### Tuning the in-plane stress of Cs2Nb2I3Br3 (Amm2) through the biaxial strain in the (001) plane

Question: at which biaxial strain in the (001) plane does the in-plane stress of Cs2Nb2I3Br3 (Amm2) reach −0.5 GPa, within 0.1 GPa? Calculations with LDA in VASP answer it. We can run at -1, -0.5, +0.5 and +1 % only.

Starting at −0.5 % gives −0.2 GPa.

The current result is too high. This points to −1 %, because more stretching needs more tensile stress, and the run at −1 % gives −0.5 GPa. This meets the target of −0.5 GPa within tolerance, and no further runs are needed.